We search 13 crystals that contain tin for a band gap of 7.64 eV, allowing 0.10 eV either way. One candidate at a time, the band gap is calculated with HSE06@PBE in GPAW. The structures used here come from an earlier relaxation with PBEsol.

The mean atomic mass of the candidates is already available and is listed here.

\begin{tabular}{lr}
\hline
candidate & mean atomic mass (u) \\
\hline
Zr6SnPbO8F12 (F-43m) & 43.9 \\
Hf3Si2Ge2SnO16 (P1) & 46.3 \\
K2SnF6 (P-3) & 34.5 \\
ZnSnO2 (P2\_1/m) & 54.0 \\
HfSi2Ge2SnN8 (P1) & 43.6 \\
Zn2SiSnN4 (Pc) & 41.7 \\
GeSn2N4 (I-42d) & 52.3 \\
HfSnO3 (P4mm) & 69.0 \\
SnSiO4 (C222\_1) & 35.1 \\
CsKSnCl6 (P4/nmm) & 55.9 \\
Cs2SnPbF6 (P4/mmm) & 70.6 \\
Ba6SiSnO10 (I-42m) & 62.8 \\
CdSnTe2 (P-4m2) & 121.6 \\
\hline
\end{tabular}

Earlier results show that, for crystals that contain tin, the band gap is mostly smaller where the mean atomic mass is higher. This is the rule we use to pick candidates.

1. First up is HfSi2Ge2SnN8. Its band gap is 2.83 eV.
2. The value lies below the target, so we turn to K2SnF6, whose mean atomic mass of 34.5 u is lower. It comes out at 7.68 eV.

This is the crystal that meets the target, found after two runs.